This report tracks a search: we vary the biaxial strain in the (001) plane for ZrHfO4 (Pmmn) until its density reaches 8.216 g/cm³ within 0.020 g/cm³, calculating with MACE-MPA-0 in MACE 0.3.16. We restrict the search to -1.6, -0.8, 0, +0.8 and +1.6 %, since the setup allows runs at these settings only.

We start at 0 % and get 8.013 g/cm³. The result so far is too low. Since stretching a crystal usually lowers its density, the search moves to -1.6 %, which gives 8.212 g/cm³. This lies within the tolerance, and the search closes after two runs.